For GaIn3Se3S (P3m1) I look for the biaxial strain in the (0001) plane that brings the mean nearest-neighbour distance to 2.558 Å, give or take 0.002 Å, using r2SCAN+D3(BJ) in the unnamed plane-wave code. Runs are possible at -2, -1, 0, +1 and +2 % only, so I have to work with those points.

At −2 % the first run gives 2.550 Å. The last result is too low, and stretching a crystal usually moves its atoms apart. I therefore chose 0 % as the next setting. Result: 2.568 Å. The linear estimate from the last two runs is about −1.1 %. Nearest setting available: −1 %. Result: 2.559 Å. That is within the tolerance. At −1 % the value is 2.559 Å, reached after three runs.